At what biaxial strain in the (10-10) plane does the strain normal to the plane of Hf8O13 (R-3) come to -0.95 %? A result within 0.20 % is accepted, and each run is made with PET-MAD-S 1.6+D3(BJ) in UPET. The settings at which a calculation may be performed are restricted to -1.6, -0.8, +0.8 and +1.6 %.

At -0.8 %, the calculation yields 0.89 %.

It is known that a crystal that is stretched in a plane usually gets thinner across it. With the current value too high, the setting is therefore moved to +0.8 %, and -0.99 % is obtained.

Since this lies within the tolerance, no further run is needed.